Which biaxial strain in the (0001) plane gives TaNbCN (R3m) the wanted mean nearest-neighbour distance?

The aim is a mean nearest-neighbour distance of 2.1991 Å for TaNbCN (R3m), within 0.0009 Å, by changing the biaxial strain in the (0001) plane. Each setting was calculated with MACE-MPA-0, using MACE. One thing to be aware of is that the setting cannot be varied freely. Runs are possible at -1, 0, +1 and +2 % and at no other values.

Starting at 0 %, the value is 2.1935 Å.
The current result is too low, and stretching a crystal usually moves its atoms apart. Putting those two together, the next setting to try was +1 %. It gave 2.1997 Å.
That is close enough to 2.1991 Å, so no further runs were needed.
By interpolation between the runs, the setting for exactly 2.1991 Å is about +0.90 %.